Finding the strain along [100] under uniaxial stress that gives Co5Pd3Si8 (Cm) the wanted mean nearest-neighbour distance

Using the unnamed code with PBE, I searched for the strain along [100] under uniaxial stress at which the mean nearest-neighbour distance of Co5Pd3Si8 (Cm) comes to 2.3047 Å, within 0.0007 Å. The settings we could run are 0, +1, +2 and +3 %. Nothing in between was computed.

Starting point 0 %, result 2.3005 Å. The value so far is too low. Since stretching a crystal usually moves its atoms apart, the next run goes to +2 %, which gives 2.3097 Å. The last two runs, joined by a straight line, hit the target at roughly +0.9 %. +1 % is the nearest setting I can use, and it gives 2.3050 Å. That is within the tolerance, so the search stops here.